Finding the biaxial strain in the (001) plane at which FeNi (Pmmn) reaches a chosen strain normal to the plane

The aim here is a strain normal to the plane of 0.9 % for FeNi (Pmmn), accurate to 0.2 %, and the setting to vary is the biaxial strain in the (001) plane. All runs use PBEsol in VASP 6.6.1. The calculations are limited to a fixed set of settings, namely -2, -1, +1 and +2 %, and no values in between are available.

We begin at +2 % and obtain -1.6 %. The value so far is too low. Since a crystal that is stretched in a plane usually gets thinner across it, the next setting should lie on the side this indicates, and so we take -1 %, which gives 0.9 %. This is within the tolerance, and the search is complete after two runs.